Calculations with rVV10, performed in the unnamed plane-wave code, are used to determine the share of Ni replaced by Pt at which the maximum zone-centre vibration frequency of NiSe2 (CdI2 type) equals 234.83 cm⁻¹ to within 2.00 cm⁻¹. Calculations are available only at the following settings: 0, 33.3, 66.7 and 100 %.

The search begins at 100 %, where the result is 206.49 cm⁻¹. The first run lay at the limit of the available settings, and its value is too low. Of the settings left, 33.3 % is taken next. The result is 242.74 cm⁻¹. Between 33.3 % and 100 % the target must be crossed. The next calculation is accordingly placed at 66.7 % and gives 235.69 cm⁻¹. The target of 234.83 cm⁻¹ is thereby met within the tolerance, and the search stops here. Interpolating between the calculated points, the setting for exactly 234.83 cm⁻¹ is estimated at about 67.7 %.